Out of 12 crystals with the zinc-blende structure we seek one whose band gap is 1.50 eV to within 0.10 eV, computing the band gap for one candidate at a time with revPBE in ABINIT.

Earlier calculations give the volume per atom for every candidate, as the following table shows.

| candidate | volume per atom (Å³) |
|---|---|
| BN | 5.96 |
| AlN | 10.71 |
| ZnSe | 24.25 |
| ZnTe | 30.45 |
| SiC | 10.58 |
| InAs | 30.41 |
| NbP | 22.08 |
| InN | 16.39 |
| InSb | 37.50 |
| SiSn | 28.51 |
| BP | 11.80 |
| InP | 26.97 |

Among crystals with the zinc-blende structure, a larger volume per atom has mostly gone together with a smaller band gap in earlier results. The search uses this as a guide. The first candidate is InAs, with a band gap of 0.00 eV. The value is too low. We move to a smaller volume per atom and take NbP (22.08 Å³), which gives 0.00 eV. Since the value is too low, the next crystal should have a smaller volume per atom. The choice is BP, at 11.80 Å³, and it yields 1.30 eV. Assuming a linear relation through the last two results, the target corresponds to a volume per atom of about 10.22 Å³. The remaining candidate closest to this is SiC, with a volume per atom of 10.58 Å³, and it yields 1.39 eV. The result lies below the target, which points to a smaller volume per atom. The next candidate is BN, with 5.96 Å³, and it gives 4.59 eV. The search ends here without a match. From the results so far and the rule that guided the search, the wanted crystal should have a volume per atom between 5.96 Å³ and 10.58 Å³, but none of the untried candidates falls in that range. The closest result was that of SiC, with 1.39 eV.